## Minimum direct gap across crystals of space group I-4: finding a crystal with a set value

Problem: which of 9 crystals of space group I-4 has a minimum direct gap of 1.213 eV, within 0.100 eV? The minimum direct gap is calculated for one candidate at a time with PBEsol in SIESTA 5.4.2. Structural relaxation was not part of these runs: it had been done before with r2SCAN.

The mean atomic mass of each candidate is already known and listed below.

<table>
<tr><th>candidate</th><th>mean atomic mass (u)</th></tr>
<tr><td>Al2HgS4</td><td>54.68</td></tr>
<tr><td>BaCaZrHfO6</td><td>54.31</td></tr>
<tr><td>ZrHfGe2O8</td><td>45.25</td></tr>
<tr><td>Ga2CdSe4</td><td>81.11</td></tr>
<tr><td>SrCaGaSbO6</td><td>41.52</td></tr>
<tr><td>Mg2GeSnP4</td><td>45.48</td></tr>
<tr><td>In2HgS4</td><td>79.78</td></tr>
<tr><td>Sc2TaNbO8</td><td>40.98</td></tr>
<tr><td>Si4Ge5Sn</td><td>59.42</td></tr>
</table>

For crystals of space group I-4, a higher mean atomic mass mostly goes with a smaller minimum direct gap, as earlier results show. We use this to choose.

Starting with Al2HgS4, the calculation gives a minimum direct gap of 2.335 eV.

To bring the value down, Si4Ge5Sn is calculated (mean atomic mass 59.42 u, higher): 1.204 eV.

Here we have found the crystal in question, and no further run is needed.